Among 11 crystals of space group P-3m1 that contain ruthenium, one with a Debye temperature of 372 K within 6 K is searched for. Each candidate is calculated in turn with PET-OMAD-S using UPET.

Values of mean nearest-neighbour distance already calculated for the candidates are collected in the following table.

| candidate | mean nearest-neighbour distance (Å) |
|---|---|
| Al3NiRu2 | 2.5172 |
| Hf2AlRu3 | 2.6670 |
| Sc3RhRu2 | 2.7376 |
| NbAl2Ru3 | 2.5997 |
| Ti3RuOs2 | 2.6436 |
| Al2Ru3Si | 2.5303 |
| Al3RhRu2 | 2.5652 |
| RhRu | 2.6167 |
| Al3Rh2Ru | 2.5651 |
| Ru3Si2 | 2.4120 |
| TiAl2Ru3 | 2.5850 |

In choosing among the candidates, use is made of the observation that, for crystals of space group P-3m1 that contain ruthenium, a larger mean nearest-neighbour distance mostly goes with a lower Debye temperature. For Ti3RuOs2, the first candidate, the Debye temperature comes out as 419 K. This is too high, so a crystal with a larger mean nearest-neighbour distance is taken next: Sc3RhRu2, with 2.7376 Å. It gives 370 K. With two runs made in total, this crystal is identified as the one sought.